We're searching for the biaxial strain in the (0001) plane that gives Al2SbAs (R3m) a band gap of 0.987 eV, plus or minus 0.009 eV, by running HSE06@PBE in GPAW at several settings. One thing to keep in mind: the structures were relaxed beforehand with a different method, PBE. The set of possible runs is limited to -2.4, -1.6, -0.8 and 0 %.

So first we try 0 %. That gives 0.958 eV. So the opening run was at the edge of the range, and it gave too low a value. There is no room to go further out, which means every remaining candidate is on one side. We take -0.8 % next and get 1.005 eV. Between -0.8 % and 0 % there is no other setting to try, and the target of 0.987 eV lies between their results. Neither is within the tolerance. The best we have is -0.8 %, with 1.005 eV. A straight-line interpolation suggests the target would sit near -0.49 %.